Screening crystals that contain caesium for a target mean nearest-neighbour distance

Among 12 crystals that contain caesium, which one has a mean nearest-neighbour distance of 2.825 Å, to within 0.050 Å? Candidates are calculated one after the other with rSCAN in VASP.

Each candidate is listed below together with its mean atomic mass, which is already known.

| candidate | structure | mean atomic mass (u) |
|---|---|---|
| Cs2NaYBr6 | Fm-3m | 85.7 |
| Cs2Na2TeS | P4mm | 78.6 |
| Cs2SnCl6 | Fm-3m | 66.4 |
| CsPbBrCl2 | P4/mmm | 98.2 |
| CsSnI3 | cubic perovskite | 126.5 |
| Cs2CO3 | P6_3/mcm | 54.3 |
| Cs2SnBr3Cl3 | Fmm2 | 81.2 |
| Cs2PdC2 | P-3m1 | 79.3 |
| CsNaTe | P4/nmm | 94.5 |
| CsSnIBr2 | P4/mmm | 107.7 |
| Cs2SnI6 | Fm-3m | 127.3 |
| CsO | Immm | 74.5 |

Among crystals that contain caesium, a higher mean atomic mass has mostly been found together with a larger mean nearest-neighbour distance in earlier results, and the search is directed accordingly.

The search begins with Cs2PdC2. Its mean nearest-neighbour distance is calculated to be 2.237 Å. Being below the target, this result points to a crystal with a higher mean atomic mass. CsSnIBr2, whose mean atomic mass is 107.7 u, gives 3.207 Å. From the last two results, a linear estimate indicates a mean atomic mass of approximately 96.5 u. The next candidate is therefore CsPbBrCl2 (98.2 u), with the result 3.089 Å. This is too high, so a crystal with a lower mean atomic mass is chosen next: Cs2NaYBr6, with a mean atomic mass of 85.7 u. It gives 3.032 Å. As the result is too high, a candidate with a lower mean atomic mass is taken next. For Cs2SnBr3Cl3 (81.2 u), the calculation gives 2.801 Å. With this result the search is complete after five runs. The crystal matches 2.825 Å within the tolerance.